### Looking among crystals of space group Pm for one with the wanted mean nearest-neighbour distance

The question here is which of 11 crystals of space group Pm has a mean nearest-neighbour distance of 2.82 Å, within 0.02 Å. The mean nearest-neighbour distance is calculated with PBEsol in VASP, one candidate at a time. Below, each candidate is listed with its mean atomic mass, which was known beforehand.

```
candidate    mean atomic mass (u)
Ti3GeSnC3                    46.4
CoPd3Si2Ge2                  72.5
TiPt7Si5Ge3                 110.7
CoNi3Si2Ge2                  54.6
MgGeO2                       32.2
ZrTa2IrSi4                   94.7
SiGe5N8                      35.9
Al5InAs6                     58.3
In4Au4Sn3Sb                 143.8
Sc4AlInN6                    33.8
CoPt3Si2Ge2                 105.7
```

What helps here is that, for crystals of space group Pm, earlier results show a higher mean atomic mass mostly going with a larger mean nearest-neighbour distance. I picked candidates on that basis.

Starting with Sc4AlInN6, the result was 2.19 Å. Since the result is below the target, I moved to a higher mean atomic mass and took CoPt3Si2Ge2 (105.7 u), which gave 2.39 Å. Too low, so the search moved to a higher mean atomic mass. The next candidate, In4Au4Sn3Sb with 143.8 u, gave 2.83 Å. That matches the target of 2.82 Å within the tolerance, so this is the crystal I was looking for. It took three runs to find it.